Finding the pressure that gives Al2O3 (R-3c) a wanted mean nearest-neighbour distance

At which pressure does the mean nearest-neighbour distance of Al2O3 (R-3c) reach 1.858 Å, within 0.001 Å? We answer this with PBEsol calculations in VASP 6.6.1. The choice is limited to 0, 1.5, 3, 4.5 and 6 GPa, the only settings at which runs can be made.

The search begins at 0 GPa, which gives 1.862 Å. The current value is too high. Since pressure usually brings the atoms closer together, we choose 1.5 GPa, and the result is 1.858 Å. That is close enough to 1.858 Å, so we stop.